The aim is the strain along [11-20] under uniaxial stress giving W2Te3Se (P3m1) a minimum direct gap of 0.763 eV, within 0.007 eV, found by rev-vdW-DF2 calculations in Quantum ESPRESSO. Values exist only at -2.4, -1.2, 0, +1.2 and +2.4 %, with no intermediate settings.

The search starts at 0 %, with 0.833 eV. This is too high, and the direction is not yet known, so a second run is made at -2.4 %, giving 0.953 eV. A linear estimate places the target at about +1.4 %. The run at the nearest setting, +1.2 %, yields 0.781 eV. Continuing in the same direction to +2.4 % gives 0.744 eV. The target of 0.763 eV lies between the results for the adjacent settings +1.2 % and +2.4 %, neither of which is within the tolerance. The search therefore ends without a match. The nearest result, 0.781 eV, belongs to +1.2 %, and linear interpolation places the target at about +1.8 %.